The share of Pt replaced by Au at which Pt (fcc) attains a given mean nearest-neighbour distance

The task is to find the share of Pt replaced by Au that brings the mean nearest-neighbour distance of Pt (fcc) to 2.810 Å, within 0.006 Å, with EAM calculations in LAMMPS 22 Jul 2025. Runs could be performed at 0, 25, 75 and 100 % and at no other settings.

At 75 %, the first run yields 2.900 Å.
With the value too high and only one run so far, a second run at 100 % is needed. It yields 2.937 Å.
By a linear estimate from the last two runs, the target lies at about 14 %. The nearest setting, 25 %, yields 2.837 Å.
Drawn through the last two runs, a straight line meets the target at about 5 %. The next run is at 0 %, the nearest setting, and gives 2.811 Å.
This is close enough to the target, and four runs suffice.

All runs are collected in the table below, in chronological order.

```
share replaced (%)	mean nearest-neighbour distance (Å)
75	2.900
100	2.937
25	2.837
0	2.811
```